At which pressure does the c-axis product of resistivity and mean free path of CuPt (R-3m) reach 14.627 ×10⁻¹⁶ Ω m², within 0.050 ×10⁻¹⁶ Ω m²? Calculations with r2SCAN in the unnamed plane-wave code answer this. Calculations can be done at 0, 5, 10, 15 and 20 GPa and at no other setting.

The search begins at 0 GPa, with a result of 15.394 ×10⁻¹⁶ Ω m². A value that is too high at the outermost setting leaves a single direction open. The search therefore continues with 10 GPa and obtains 14.888 ×10⁻¹⁶ Ω m². A straight line through the two latest results crosses the target near 15.2 GPa. The closest available setting is 15 GPa, and it yields 14.617 ×10⁻¹⁶ Ω m². This is within the tolerance, and the search ends.